The lattice parameter a of GaB5P2N4 (Amm2) as a function of pressure

This section determines the pressure at which the lattice parameter a of GaB5P2N4 (Amm2) reaches 5.80 Å, within 0.04 Å. The answer is obtained from GFN1-xTB calculations in tblite 0.8.0. The available runs are restricted to the settings 0, 1.5, 3 and 4.5 GPa.

The initial run is made at 0 GPa and gives 6.60 Å. The last value was too high. Because pressure usually shortens the lattice parameters, the search continued at 1.5 GPa, where the value is 6.19 Å. The last two results, joined by a straight line, reach the target at roughly 2.9 GPa. At 3 GPa, the nearest available setting, the result is 5.96 Å. From the last two runs, a linear estimate puts the target at approximately 4.0 GPa. The next run is therefore at 4.5 GPa, the nearest setting available, and gives 5.79 Å. This meets the target within the tolerance, and the search is concluded.